Which strain along [0001] under uniaxial stress brings the minimum direct gap of Al2In3P5 (R3m) to 0.99 eV? We accept results within 0.01 eV. Each run is done with Quantum ESPRESSO at the PBEsol level. Only the settings 0, +0.8, +1.6 and +2.4 % are available for runs.

Starting point: 0 %. This gives 1.16 eV. The opening run used one end of the settings. Its value is above what we want. Only the settings on one side can help now. With +1.6 %, the result is 1.03 eV. A straight line through the last two runs reaches the target at about +2.09 %. The nearest available setting is +2.4 %, which gives 0.96 eV. No setting reaches the target of 0.99 eV. The results for +1.6 % and +2.4 % lie on either side of it. Neither is within the tolerance. The closest is +2.4 %, with 0.96 eV. A straight line between the two results reaches the target at about +2.06 %.